Searching films that contain aluminium for a given ionisation energy

Among 10 films that contain aluminium we look for a crystal whose ionisation energy is 4.90 eV to within 0.06 eV. Each candidate is calculated separately with WC, using SIESTA. All calculations used structures previously relaxed with r2SCAN. For each candidate, the table lists the band gap obtained in earlier calculations.

```json
[
  {"candidate": "AlInO3(11-20)", "crystal structure": "R3c", "film": "5.2 Å", "band gap (eV)": 1.64},
  {"candidate": "AlIn2SbAs2(100)", "crystal structure": "Imm2", "film": "4.3 Å", "band gap (eV)": 1.43},
  {"candidate": "AlGa2As3(11-20)", "crystal structure": "P3m1", "film": "10.0 Å", "band gap (eV)": 0.80},
  {"candidate": "GaAlN2(11-20)", "crystal structure": "P3m1", "film": "4.7 Å", "band gap (eV)": 1.60},
  {"candidate": "YAlO3(11-20)", "crystal structure": "R-3c", "film": "5.3 Å", "band gap (eV)": 4.15},
  {"candidate": "Al3AsPN(11-20)", "crystal structure": "P3m1", "film": "7.3 Å", "band gap (eV)": 1.32},
  {"candidate": "Al2GaSb3(11-20)", "crystal structure": "P3m1", "film": "4.3 Å", "band gap (eV)": 1.40},
  {"candidate": "Al3GaIn2As3P3(010)", "crystal structure": "Cm", "film": "12.1 Å", "band gap (eV)": 1.15},
  {"candidate": "AlGaInAs3(010)", "crystal structure": "Imm2", "film": "10.3 Å", "band gap (eV)": 0.78},
  {"candidate": "Al3GaO6(11-20)", "crystal structure": "R-3", "film": "9.8 Å", "band gap (eV)": 3.41}
]
```

Among films that contain aluminium, earlier results show a common trend: the larger the band gap, the higher the ionisation energy, in most cases. This trend directs the search.

1. First, YAlO3(11-20) is calculated, with an ionisation energy of 6.24 eV.
2. The result is above the target. The next candidate should have a smaller band gap, and Al3GaO6(11-20) (band gap 3.41 eV) gives 7.78 eV.
3. The result for Al3GaO6(11-20) does not follow the rule of thumb, since it is further from the target. The band gap is only part of the picture, and the search goes on. A candidate with a smaller band gap should bring the value down. The next one is AlGaInAs3(010), whose band gap is 0.78 eV, and it gives 4.93 eV.

This crystal is the one sought, and the search ends.